**Finding the right pressure for the volume per atom of H4C8N (P-1)**

This search looks for the pressure that gives H4C8N (P-1) a volume per atom of 9.7 Å³, within 0.1 Å³. Each run is a calculation with HSE06+D3 in VASP. Runs were possible at a fixed set of values, namely 0, 0.5, 1, 1.5 and 2 GPa.

At 0.5 GPa, the first calculation yields 10.1 Å³.

So far the value is too high. Physics tells us that pressure lowers the volume per atom. That points the search toward 1 GPa. The run there gives 9.8 Å³.

That is within the tolerance, so the search ends here.